Calculations with PBE+D3(BJ) in GPAW are carried out at several settings of biaxial strain in the (0001) plane in order to determine where the volume per atom of GaInTeSe (R3m) reaches 29.794 Å³, within 0.030 Å³. Runs can be carried out at 0, +0.5, +1 and +1.5 % only.

Starting at 0 %, the value obtained is 29.213 Å³. At this stage the result is too low. It is known that stretching a crystal usually gives it more volume. The search therefore moves to +1 %, where the calculated value is 29.586 Å³. The straight line through the two latest results crosses the target at about +1.56 %. Accordingly, the next run is made at +1.5 %, the closest available setting. It gives 29.776 Å³. This result is within the tolerance, and the search ends after three runs.